Searching point defects in crystals that contain niobium for a target defect formation energy

Among 12 point defects in crystals that contain niobium, the aim is to find one whose defect formation energy equals 1.63 eV to within 0.20 eV. Candidates are calculated one after another with PBEsol in VASP.

The table below lists the maximum shift of a host atom of every candidate, taken from earlier calculations.

```
candidate   crystal structure                                                                       defect  max. shift of a host atom (Å)
TiTa3Nb2N6               Amm2                                   Ta vacancy (site 3 of 3), cell of 23 atoms                            0.1
TaNbO5                     Pm                                            Ta interstitial, cell of 29 atoms                            0.9
K2TaNbO6                Fm-3m                                                  K vacancy, cell of 39 atoms                            0.1
Nb2AlC               P6_3/mmc                                            Nb interstitial, cell of 33 atoms                            1.8
MgTaNbO6               P4_2nm                                          Ta-on-Nb antisite, cell of 36 atoms                            0.0
TaNb2N3                   R32  Ta-on-Nb antisite, −1% biaxial strain in the (0001) plane, cell of 24 atoms                            0.0
TiNbAl5Cu              P4/mmm                                                 Cu vacancy, cell of 31 atoms                            0.1
Hf2TiNbN4                Pmmm                                          Nb-on-Ti antisite, cell of 32 atoms                            0.1
Nb2C                     Pnma                                            Nb interstitial, cell of 25 atoms                            2.5
TiNbH4                   R-3m                                                 Ti vacancy, cell of 23 atoms                            0.1
ScNbSi2O8               I-4m2                            Nb-on-Si antisite (site 1 of 2), cell of 36 atoms                            0.2
HfNbN2                  P-6m2                                                 Nb vacancy, cell of 35 atoms                            0.1
```

Among point defects in crystals that contain niobium, a larger maximum shift of a host atom mostly goes with a higher defect formation energy, according to earlier results. The search makes use of this.

Starting with the Ta-on-Nb antisite in TaNb2N3, the defect formation energy is found to be 0.03 eV.

Because the result is too low, the Ta interstitial in TaNbO5 is calculated next. Its maximum shift of a host atom of 0.9 Å is larger, and it yields 1.53 eV.

This crystal matches the target 1.63 eV, so the search stops here after two runs.